For Si5Ge6Sn (Cm), the aim is to find the share of Ge replaced by C at which the mean nearest-neighbour distance comes to 2.4138 Å, within 0.0300 Å, using PET-OMat-S calculations in UPET. Only the settings 0, 16.7, 50, 83.3 and 100 % were available for the runs.

The first run, at 50 %, gives 2.0567 Å.

This is too low, and a single run does not show which way to go, so a second run is made at 100 %. It gives 1.9062 Å.

Going the other way, the next run is at 0 % and gives 2.4338 Å.

This is within the tolerance, so the search ends here.

Between the runs, interpolation places exactly 2.4138 Å at about 2.7 %.